The candidates are 11 crystals that contain iron, and the target is a net spin moment per atom of 0.453 μB, within 0.060 μB. Calculations with SCAN in VASP 6.6.1 treat them one at a time. The calculations rest on structures relaxed earlier with r2SCAN.

Values of the density of states near the Fermi level, known from earlier calculations, are given for each candidate in the table below.

\begin{tabular}{lrr}
\hline
candidate & structure & DOS within 0.2 eV of the Fermi level (states/eV per atom) \\
\hline
Al2FeRuO6 & C2/m & 0.35 \\
Ba2NbFeO6 & P4/mmm & 0.15 \\
MnFeBi & P-62m & 0.67 \\
FeCo2Pb & Heusler & 0.18 \\
Fe3Co2Ni & P4/mmm & 0.85 \\
ZnFeCo2 & Heusler & 0.93 \\
GaFeCo2 & Heusler & 0.37 \\
FeRuBi2O6 & C2/m & 0.30 \\
MnFeP & P-62m & 0.29 \\
MnFeSb & P-62m & 0.68 \\
LiFeSb & P4/nmm & 0.48 \\
\hline
\end{tabular}

Earlier results show a trend among crystals that contain iron: the density of states near the Fermi level and the net spin moment per atom mostly rise together, so a higher density of states near the Fermi level points to a larger net spin moment per atom. The candidates are chosen accordingly.

First, ZnFeCo2 is calculated, giving a net spin moment per atom of 1.388 μB. Since the result exceeds the target, the next choice is LiFeSb, whose density of states near the Fermi level of 0.48 states/eV per atom is lower. It yields 0.911 μB. With the result above the target, the search moves to a lower density of states near the Fermi level and takes MnFeP (0.29 states/eV per atom), which gives 1.492 μB. The result for MnFeP moved away from the target, against the rule of thumb, so the density of states near the Fermi level is not all that matters. The search continues. Since the result exceeds the target, the next choice is Ba2NbFeO6, whose density of states near the Fermi level of 0.15 states/eV per atom is lower. It yields 0.474 μB. With this result the crystal sought is found, and no further candidates are examined.